Goal: pick, from 10 crystals of space group C2/m that contain sulfur, a crystal with a bulk modulus of 55.58 GPa within 2.00 GPa. The bulk modulus comes from r2SCAN runs in the unnamed plane-wave code, one candidate at a time. The following table gives the volume per atom of the candidates, taken from earlier calculations.

| candidate | volume per atom (Å³) |
|---|---|
| CdPbS2 | 23.462 |
| Ca2Mg4Te5S | 26.783 |
| Cd5PbS6 | 21.265 |
| Ca6Ge2SO | 24.374 |
| Al2NiS4 | 16.621 |
| GeSnSeS3 | 22.555 |
| Ti2NiS4 | 16.016 |
| Ca2Mg4Te3S3 | 24.396 |
| Ca2Mg4TeS5 | 20.830 |
| CdPb5S6 | 25.636 |

Among crystals of space group C2/m that contain sulfur, those with a larger volume per atom mostly have a lower bulk modulus, according to earlier results. We use this to choose the next candidate.

Starting with Ca2Mg4Te5S, we obtain 48.38 GPa. The result falls short of the target. We move to a smaller volume per atom and take CdPb5S6 (25.636 Å³), which yields 55.93 GPa. This crystal satisfies the target of 55.58 GPa within the tolerance, and the search closes after two runs.